The question is which thickness of a hydrogen-capped film with (11-20) faces gives Ge3Sn (P3m1) a minimum direct gap of 1.256 eV, to within 0.100 eV. I answered it with PBE calculations in VASP 6.6.1. The crystal structures used here were relaxed with PBEsol first. Runs are only available at 4.2, 6.2, 8.3 and 10.4 Å.

Starting at 4.2 Å: 2.816 eV.

The value from the first run, at the edge of the available settings, is too high. That leaves one direction only, and 8.3 Å gives 1.242 eV. This is within the tolerance, and the search is done.